At which pressure does PtTeS (P3m1) reach a lattice parameter c of 4.8617 Å, within 0.0050 Å? We answer that by running r2SCAN+D3(BJ) calculations in GPAW. Keep in mind that the choices are 0, 0.5, 1 and 1.5 GPa. We can't do a run at any other setting.

The first run, at 0 GPa, gives 4.8998 Å. So far the result is too high. The physics helps here: pressure usually shortens the lattice parameters. Following that, we pick 0.5 GPa, which comes out at 4.8612 Å. That lands inside the tolerance around the target of 4.8617 Å, so we stop.